### Picking one of the crystals of space group C222 by its bulk modulus

Here we search among crystals. There are 9 crystals of space group C222 to choose from. We want a bulk modulus of 177.8 GPa (within 3.0 GPa). Each calculation uses GPAW 26.7.0 with PBEsol and covers one candidate. We already know the formation energy of every candidate from earlier calculations. Here they are.

\begin{tabular}{lr}
\hline
candidate & formation energy (eV/atom) \\
\hline
Al4GaInAs6 & -0.37 \\
HfTa2Si4Ge2 & -0.52 \\
Ta2NbGe6 & -0.38 \\
W2MoSi6 & -0.44 \\
Ti2WGe6 & -0.38 \\
Cr2WSi6 & -0.41 \\
Ta3Si2Ge4 & -0.40 \\
ZrGe2SnO8 & -2.08 \\
WMo2Si6 & -0.51 \\
\hline
\end{tabular}

We can use a trend seen in crystals of space group C222. Those with a higher formation energy mostly have a lower bulk modulus.

First up: Ti2WGe6. We get a bulk modulus of 151.2 GPa.

Since the value is too low, a crystal with a lower formation energy is chosen next. This is HfTa2Si4Ge2, with -0.52 eV/atom, and it gives 172.4 GPa.

To bring the value up, the next candidate has a lower formation energy: ZrGe2SnO8 (-2.08 eV/atom). The result is 175.1 GPa.

So this is the crystal that matches the target of 177.8 GPa. The search ends.